**Matching a target density in SrS (rock salt) by varying the pressure**

We want to find the pressure at which SrS (rock salt) has a density of 3.817 g/cm³, allowing a tolerance of 0.020 g/cm³. The calculations use PBE in GPAW 26.7.0. Only the settings 0, 1.5, 3 and 4.5 GPa were available for the runs.

The initial setting is 0 GPa, and it gives 3.572 g/cm³.

With the value too low, the choice of the next setting follows from the fact that pressure raises the density. Accordingly, 3 GPa is tried next, and it yields 3.772 g/cm³.

The last step went the right way but not far enough, so the next run is at 4.5 GPa, further on. It gives 3.860 g/cm³.

Since the settings 3 GPa and 4.5 GPa are neighbours and their results bracket the target of 3.817 g/cm³ without either falling within the tolerance, no available setting satisfies the requirement. The closest is 4.5 GPa, which gives 3.860 g/cm³. A straight-line estimate puts the target at about 3.8 GPa.